### Band gap across crystals of space group P1: finding a crystal with a set value

We are given 15 crystals of space group P1 and need one with a band gap of 1.038 eV, to within 0.100 eV. Candidates are calculated one by one using PBEsol in VASP 6.6.1. Before starting, we collect the formation energy of each candidate from earlier calculations in a table.

<table>
<tr><th>candidate</th><th>formation energy (eV/atom)</th></tr>
<tr><td>ZrSi3Sn2O12</td><td>−2.427</td></tr>
<tr><td>AlIn4SbAsP3</td><td>−0.217</td></tr>
<tr><td>NaLi7HfO6</td><td>−2.205</td></tr>
<tr><td>Si3SnSe4S4</td><td>−0.474</td></tr>
<tr><td>ZrHf3SiCN2</td><td>−1.235</td></tr>
<tr><td>Al3GaIn8P12</td><td>−0.297</td></tr>
<tr><td>Mg4SiGe2SnN8</td><td>−0.798</td></tr>
<tr><td>Al4In6SbAs8P</td><td>−0.257</td></tr>
<tr><td>Al2GaInSe6</td><td>−0.661</td></tr>
<tr><td>Mg3Zn2CdO6</td><td>−2.015</td></tr>
<tr><td>ZnCu2GeS4</td><td>−0.480</td></tr>
<tr><td>Mg3Ti2ZnSi2O12</td><td>−2.786</td></tr>
<tr><td>MgZn3Si2Ge2O12</td><td>−2.122</td></tr>
<tr><td>ScAl3B2N6</td><td>−1.328</td></tr>
<tr><td>YAl2Ga2InN6</td><td>−0.970</td></tr>
</table>

For crystals of space group P1, a higher formation energy mostly goes with a smaller band gap, as earlier results show. We use this to choose.

1. For MgZn3Si2Ge2O12, the first candidate, the result is 2.868 eV.
2. Too high, then. Next is YAl2Ga2InN6, whose formation energy of −0.970 eV/atom is higher, and it yields 1.887 eV.
3. To bring the result down, the search picks a crystal with a higher formation energy: Si3SnSe4S4 (−0.474 eV/atom). It gives 1.678 eV.
4. To bring the value down, AlIn4SbAsP3 is calculated (formation energy −0.217 eV/atom, higher): 0.550 eV.
5. A straight line through the last two results puts the target at a formation energy of about −0.328 eV/atom. Of the remaining candidates, Al3GaIn8P12 (−0.297 eV/atom) comes nearest and gives 1.074 eV.

This is the crystal we were looking for, so the search ends.